Using VASP 6.6.1 with r2SCAN, the surface energy is calculated for one of 9 films with (001) faces after another, until one comes within 0.070 J/m² of 1.209 J/m².

The table below lists the mean nearest-neighbour distance of each candidate, taken from earlier calculations.

| candidate | crystal structure | film | mean nearest-neighbour distance (Å) |
|---|---|---|---|
| CoNiSi2(001) | P2_1 | 8.8 Å | 2.290 |
| Ag2Te(001) | P2_1/c | 11.4 Å | 2.789 |
| HfNi2Si(001) | Pmma | 12.1 Å | 2.405 |
| RhAsTe(001) | P2_13 | 15.4 Å | 2.506 |
| IrSi(001) | P2_13 | 9.5 Å | 2.420 |
| MgZn2(001) | C2/c | 7.2 Å | 2.732 |
| MgAl2Cu(001) | Cmcm | 14.1 Å | 2.526 |
| Al(001) | fcc | 10.0 Å | 2.815 |
| Ru2SiGe(001) | P2_1 | 4.8 Å | 2.430 |

The choice here is guided by earlier results for films with (001) faces, where a larger mean nearest-neighbour distance has mostly come with a lower surface energy.

A first calculation for Ag2Te(001) yields a surface energy of 0.417 J/m². To bring the value up, a crystal with a smaller mean nearest-neighbour distance is needed. MgAl2Cu(001), with a mean nearest-neighbour distance of 2.526 Å, gives 1.566 J/m². To bring the value down, a crystal with a larger mean nearest-neighbour distance is needed. MgZn2(001), with a mean nearest-neighbour distance of 2.732 Å, gives 0.529 J/m². Here the search comes to an end. Going by the rule that guided it and the results in hand, the crystal being sought would have a mean nearest-neighbour distance between 2.526 Å and 2.732 Å. None of the candidates still untried falls there. For reference, the closest result was 1.566 J/m², obtained for MgAl2Cu(001).